Target: an ionisation energy of 4.70 eV, within 0.08 eV. Candidates: 12 films with (100) faces that contain sulfur. I calculate them one by one with r2SCAN, in VASP. Before computing the values, I relaxed the structures with PBEsol. Earlier calculations give the band gap of each candidate:

| candidate | crystal structure | film | band gap (eV) |
|---|---|---|---|
| NaBiS2(100) | Fdd2 | 9.9 Å | 1.1 |
| Sc2GeS4(100) | I-4m2 | 7.8 Å | 0.8 |
| Cd2HgSe2S(100) | Imm2 | 4.3 Å | 1.8 |
| Ag2S(100) | Cmcm | 4.6 Å | 2.4 |
| Ag2GeS3(100) | Cmc2_1 | 11.7 Å | 1.4 |
| Zn3Hg3Se4S2(100) | – | 11 Å, S at the surface | 1.3 |
| Mg3Se2S(100) | I-4m2 | 4.1 Å | 3.7 |
| Hf5S2O8(100) | – | 12 Å, S at the surface | 1.9 |
| Hf3S2O4(100) | – | 8 Å, S at the surface | 1.9 |
| Pb3Te2S(100) | I4/mmm | 11.1 Å | 0.2 |
| MgHg2Te2S(100) | Imm2 | 8.9 Å | 0.9 |
| Cd5SeS4(100) | Imm2 | 4.2 Å | 2.4 |

For films with (100) faces that contain sulfur, I know from earlier results that the ionisation energy is mostly higher when the band gap is larger. I pick candidates accordingly. I begin with NaBiS2(100) and get an ionisation energy of 4.88 eV. That is above the target. Next is MgHg2Te2S(100), with a smaller band gap of 0.9 eV. Result: 5.49 eV. The result for MgHg2Te2S(100) moved away from the target, against the rule of thumb. So the band gap is not all that counts. I continue. Since the result is too high, a candidate with a smaller band gap is chosen. Pb3Te2S(100) has a band gap of 0.2 eV and gives 4.53 eV. Below target. The next choice is Sc2GeS4(100), with a larger band gap of 0.8 eV, giving 4.72 eV. This crystal meets the target. Done after four runs.